# Finding the pressure that gives ScB2 (P6/mmm) the wanted mean nearest-neighbour distance

The question is at which pressure the mean nearest-neighbour distance of ScB2 (P6/mmm) reaches 2.027 Å, within 0.002 Å. I answered it with PBEsol calculations in the unnamed code. The runs are limited to 0, 1.5, 3 and 6 GPa.

Starting at 0 GPa, I got 2.039 Å.

The current value is too high. The relevant fact here is that pressure usually brings the atoms closer together. Following it, the next setting is 1.5 GPa. That run gives 2.034 Å.

A straight line through the last two runs reaches the target at about 3.6 GPa. The nearest available setting is 3 GPa, which gives 2.030 Å.

The direction was right, the distance too short. The next run, at 6 GPa, gives 2.021 Å.

Between the neighbouring settings 3 GPa and 6 GPa, the result passes through 2.027 Å. Neither of them lands within the tolerance, though. 3 GPa comes closest, with 2.030 Å. If the result changed linearly between them, the target would sit at roughly 4.0 GPa.